### Tuning the lattice parameter c of SiC (P6_3mc) by pressure

A series of r2SCAN calculations in VASP was undertaken to establish the pressure at which the lattice parameter c of SiC (P6_3mc) lies within 0.01 Å of 9.97 Å. Runs are possible at 0, 2.5, 5, 7.5 and 10 GPa and at no other settings.

The initial run was made at 0 GPa and produced 10.07 Å. The value obtained so far is too high. Since pressure usually shortens the lattice parameters, the next run was made at 5 GPa, which gives 10.00 Å. A linear estimate from the last two results places the target at about 7.1 GPa. The run was made at 7.5 GPa, the closest setting available, and yielded 9.97 Å. This lies within the tolerance of the target, and the search is concluded after three runs.